We searched for the pressure that brought the lattice parameter a of In2NiCu2Ag3 (R3m) to 4.354 Å, within 0.008 Å, using r2SCAN calculations in VASP 6.6.1. Calculations were possible only at 0, 5, 10, 15 and 20 GPa, so the search was restricted to these settings.

Starting at 0 GPa, the calculation returned 4.472 Å.

The result was too high, and it is known that pressure usually shortens the lattice parameters. The search therefore moved to 10 GPa, which gave 4.371 Å.

Going further in the same direction, we ran the calculation at 15 GPa and obtained 4.332 Å.

The target of 4.354 Å lay between the results for 10 GPa and 15 GPa, but neither came within the tolerance. The closest was 10 GPa, with 4.371 Å. A straight line between the two results reached the target at about 12.2 GPa.